We're looking through 13 crystals that contain tin for a volume per atom of 11.3 Å³, with a tolerance of 0.7 Å³. The volume per atom of each candidate is calculated with PBEsol in GPAW as we go. The table gives the mean atomic mass for all the candidates, known beforehand.

\begin{tabular}{lrr}
\hline
candidate & structure & mean atomic mass (u) \\
\hline
Zn3Pd3GeSn & Pm & 88.34 \\
CaTa2SnO7 & Imma & 57.52 \\
GeSn & R-3m & 95.67 \\
AgAu2Sn & F-43m & 155.13 \\
Si3SnC4 & Amm2 & 31.38 \\
CoNiSnS4 & Cm & 52.08 \\
Sc2SnPbO6 & R3 & 51.18 \\
TaSnPbC & P3m1 & 129.72 \\
Ge3Sn5 & Cm & 101.43 \\
Fe3RuSn4 & R3 & 92.93 \\
CdSnTeSe & P3m1 & 109.42 \\
SnGeSiC & R3m & 57.86 \\
Ti3SnO8 & P-4 & 32.53 \\
\hline
\end{tabular}

Going by earlier results for crystals that contain tin, those whose mean atomic mass is higher mostly have a volume per atom that is larger. That steers the next pick.

First up is Fe3RuSn4, at 16.0 Å³. The result exceeds the target, and the search turns to a lower mean atomic mass. The choice is SnGeSiC, at 57.86 u, which yields 18.4 Å³. Here the rule of thumb fails, since SnGeSiC ends up further from the target, so something besides the mean atomic mass plays a part. As the value is too high, I went on to Si3SnC4, whose mean atomic mass of 31.38 u is lower. The calculation gives 11.7 Å³. Here we have it: this crystal is the one we wanted.